GeO2 (P3_121): lattice parameter c as a function of share of O replaced by Se

The question addressed was at what share of O replaced by Se the lattice parameter c of GeO2 (P3_121) would be 5.98 Å, with a tolerance of 0.01 Å. It was answered by a series of HSE06 calculations in the unnamed code. No settings other than 0, 2.08, 4.17 and 16.67 % could be used for the runs.

At 0 %, the initial calculation yielded 5.70 Å. Since the first run already lay at an end of the range and fell below the target, the remaining choices lay on a single side. The search moved to 2.08 %, where the result was 5.74 Å. The last two results, joined by a straight line, pointed to roughly 14.6 %. Since 16.67 % was the nearest available setting, the run was made there, giving 5.98 Å. The value was within the tolerance, so the search concluded after three runs.